## Target density for ZrHfNb2O8 (P-4m2): search over biaxial strain in the (001) plane

At which biaxial strain in the (001) plane does the density of ZrHfNb2O8 (P-4m2) come to 6.81 g/cm³, within 0.03 g/cm³? Calculations with SevenNet-0 in SevenNet 0.13.0 are used to answer this. Runs can be performed at -3, -1.5, 0, +1.5 and +3 %, and at no other setting.

The first run, at 0 %, gives 7.13 g/cm³. It is known that stretching a crystal usually lowers its density. As the value was too high, the search moved to +3 %, and the result was 6.83 g/cm³. This meets the target within the tolerance. In total, two runs were needed.